### Picking out one of the crystals that contain germanium by its minimum direct gap

So here's the problem: of 13 crystals that contain germanium, which one has a minimum direct gap of 0.623 eV, to within 0.100 eV? We'll compute the minimum direct gap one candidate at a time, with AM05 in SIESTA. Earlier calculations give us the mean nearest-neighbour distance for each candidate. They are collected here:

```
candidate,structure,mean nearest-neighbour distance (Å)
Hf3SiGe2N8,Pm,1.8827
Zn4SiGeO8,P3m1,1.8236
SiGe3Sn2N8,Cm,1.9602
HfGe3F10,Pmmm,2.2382
Mg4SiGeO8,P3m1,1.8215
Si6GeSn,R3m,2.4138
Sc2GeTe3Se,Imm2,2.7664
Si5Ge,I-4m2,2.3736
HfSi2GeO8,Cm,1.8146
Si2GeSnO8,Cmm2,1.8256
Si14GeSn,P-42m,2.3828
TiGeO4,P-42_1m,1.9216
TiGe2O6,C222,1.7644
```

Among crystals that contain germanium, a larger mean nearest-neighbour distance has mostly gone with a smaller minimum direct gap in earlier results, so we can use the mean nearest-neighbour distance as a guide.

The first candidate is Sc2GeTe3Se, which gives 0.245 eV. Since that's too low, we look for a smaller mean nearest-neighbour distance. For Si14GeSn the mean nearest-neighbour distance is 2.3828 Å, and the result is 0.236 eV. Against what the rule of thumb suggests, Si14GeSn takes us further from the target, which shows the mean nearest-neighbour distance isn't the whole story. We're under the target, so the next candidate should have a smaller mean nearest-neighbour distance. HfGe3F10 has 2.2382 Å, and it comes out at 2.924 eV. A straight line through the last two results puts the target at a mean nearest-neighbour distance of about 2.3620 Å. Of the crystals left, Si5Ge comes nearest with 2.3736 Å, and it gives 0.558 eV. That meets the target of 0.623 eV within the tolerance, so this crystal is the answer. The search took four runs.